This study addressed the share of Sn replaced by Ge required for a volume per atom of 16.597 Å³ in MgSn5O6 (Pmm2), within 0.100 Å³. The volume per atom was calculated with r2SCAN+rVV10 using the unnamed plane-wave code. Only the settings 0, 20, 60, 80 and 100 % were available for the calculations.

We started at 100 % and obtained 14.384 Å³. An extreme setting was used first, and its result was too low. This left settings on one side only. Of these, 60 % was calculated next, with a result of 15.307 Å³. A linear estimate from the last two runs placed the target near 4 %. The run at 0 %, the closest available setting, yielded 17.117 Å³. Drawing a straight line through the last two points gave an estimate of about 17 %. The nearest available setting was 20 %, which gave 16.543 Å³. This result, 16.543 Å³ at 20 %, satisfied the target of 16.597 Å³, and the search ended after four runs.